For BaSrTiPbO6 (Pmm2), we search for the biaxial strain in the (001) plane that yields a band gap of 1.511 eV within 0.020 eV, running r2SCAN calculations in the unnamed code. We restrict the runs to 0, +0.8, +1.6 and +2.4 %, and no intermediate settings are computed.

The first run, at 0 %, gives 1.736 eV.

With the first run at the edge of the range and its value too high, every remaining candidate lies on one side. The search turns to +0.8 % and obtains 1.621 eV.

From the last two runs, a linear estimate gives about +1.57 %. The nearest setting we can use is +1.6 %, which yields 1.510 eV.

The value now falls within the tolerance, which ends the search after three runs.